### Determination of the biaxial strain in the (001) plane that gave NbP (I4_1md) the wanted maximum zone-centre phonon frequency without LO shift

The objective was a maximum zone-centre phonon frequency without LO shift of 359 cm⁻¹ (tolerance 1 cm⁻¹) for NbP (I4_1md), adjusted through the biaxial strain in the (001) plane. Runs were done in UPET 0.3.1 with PET-OMAD-S. The calculations could be set up at -0.8, 0, +0.8 and +1.6 % and at no other settings.

A first calculation at 0 % returned 373 cm⁻¹. This was too high. With only one run, the direction was not yet known, so a second run was made at −0.8 %. It gave 380 cm⁻¹. A straight line through the last two runs reached the target at about +1.60 %. The nearest available setting was +1.6 %, which gave 359 cm⁻¹. This satisfied the target value, 359 cm⁻¹, within the tolerance. The search was stopped after three runs.